At which share of Tl replaced by In does the band gap of Tl3SbS4 (I-43m) reach 1.314 eV, within 0.040 eV? Calculations with WC in GPAW answer this. All structures come from an earlier relaxation with PBE. Only the values 0, 33.3, 66.7 and 100 % can be sampled in the calculations.

At 33.3 %, the first run gives 0.823 eV.

This is too low. One run does not show which way to go, so a second run is made at 0 %. It gives 1.321 eV.

The value is within the tolerance. No further runs are needed. The search took two runs.

The runs, interpolated, place an exact 1.314 eV at about 0.5 %.